Which of 13 crystals of space group P-3m1 has a shear modulus of 45 GPa, within 3 GPa? The shear modulus is calculated for one candidate at a time, with SevenNet-l3i5+D3(BJ) in SevenNet 0.13.0. Earlier calculations give the volume per atom of each candidate. The table lists these values.

\begin{tabular}{lr}
\hline
candidate & volume per atom (Å³) \\
\hline
ZrTiS4 & 20.06 \\
Zr2GeO6 & 10.59 \\
Hf2Se3S & 23.87 \\
ScGa2InO6 & 11.44 \\
AlInCu2O4 & 11.86 \\
Na3LiS4 & 19.40 \\
CaMg2Sb2 & 27.54 \\
LuScF6 & 12.93 \\
Ba3Hf2SnO9 & 14.52 \\
Al2Cd2Se5 & 24.34 \\
YScAl2O6 & 11.11 \\
LuScAl2O6 & 10.80 \\
CeCuSiH & 14.88 \\
\hline
\end{tabular}

We choose candidates using a trend in earlier results for crystals of space group P-3m1. In these, the shear modulus is mostly lower when the volume per atom is larger. The search begins with LuScAl2O6. Its shear modulus is 94 GPa. Since the value is too high, we move to a larger volume per atom. The candidate is ZrTiS4 (20.06 Å³), which gives 29 GPa. The last two results, on a straight line, put the target near 17.78 Å³ in volume per atom. The nearest remaining candidate, Na3LiS4 (19.40 Å³), gives 12 GPa. This goes against the rule of thumb. Na3LiS4 moved the result away from the target, so other factors besides the volume per atom matter. The search continues. Since the value is too low, we move to a smaller volume per atom. The candidate is LuScF6 (12.93 Å³), which gives 47 GPa. The value fits the target within the tolerance. The search ends after four runs.